The task was to determine at which biaxial strain in the (0001) plane ScGe2SbTe5 (P3m1) has a mean nearest-neighbour distance of 2.9236 Å to within 0.0020 Å. I answered it with rev-vdW-DF2 runs in Quantum ESPRESSO 7.5. My runs are restricted to a fixed set of settings, namely -2, -1, 0, +1 and +2 %.

The first run, at +2 %, gave 2.9503 Å.

So far the result is too high. It is known that stretching a crystal usually moves its atoms apart. On that basis I continued with +1 %, which gave 2.9399 Å.

A straight line through the last two runs reaches the target at about -0.6 %. The nearest available setting is -1 %, which gave 2.9190 Å.

Since -1 % and +1 % bracket the target, I tried 0 %, between them, and got 2.9293 Å.

This search stops without a setting that meets the tolerance. The target of 2.9236 Å falls between the results of the adjacent settings -1 % and 0 %, and neither is close enough. The best available is -1 %, which gave 2.9190 Å. A linear estimate between them places the target at about -0.6 %.